Reaching a target strain normal to the plane in BaSi2 (CdI2 type) by adjusting the biaxial strain in the (10-10) plane

The question here is at which biaxial strain in the (10-10) plane the strain normal to the plane of BaSi2 (CdI2 type) reaches 0.495 %, within 0.100 %. We answer it with r2SCAN calculations in VASP. The available settings are limited to -1.5, -0.75, +0.75 and +1.5 %.

The first run, at +1.5 %, gives −0.944 %. Our current value is too low, and a crystal that is stretched in a plane usually gets thinner across it. The search therefore moves to −0.75 %, which gives 0.483 %. That is within the tolerance, so the search ends here.